The aim is to find, among 10 crystals that contain bismuth, one with a transverse speed of sound of 2.50 km/s (tolerance 0.08 km/s). Candidates are calculated one by one using r2SCAN in VASP.

Known values of mean atomic mass for all candidates:

| candidate | structure | mean atomic mass (u) |
|---|---|---|
| LuBi2ClO4 | P4/mmm | 87 |
| Li6BiAs | P4/mmm | 41 |
| YNiBi | half-Heusler | 119 |
| SrMg2Bi2 | P-3m1 | 111 |
| GaInBi2 | P-4m2 | 151 |
| AlInBi2 | P-4m2 | 140 |
| SrCd2Bi2 | P-3m1 | 146 |
| Mg2BiSb3O12 | Cmm2 | 45 |
| Be6BiAsP2 | Fmm2 | 40 |
| Sr6BiSbN2 | Fm-3m | 88 |

Earlier work on crystals that contain bismuth suggests that their mean atomic masses and transverse speeds of sound mostly move in opposite directions, a higher mean atomic mass going with a lower transverse speed of sound. That guided the selection here. The search begins with Mg2BiSb3O12, whose transverse speed of sound comes out at 3.87 km/s. Too high. Moving to a higher mean atomic mass, the search takes YNiBi, at 119 u, which returns 2.48 km/s. That matches 2.50 km/s closely enough, so the search stops after two runs.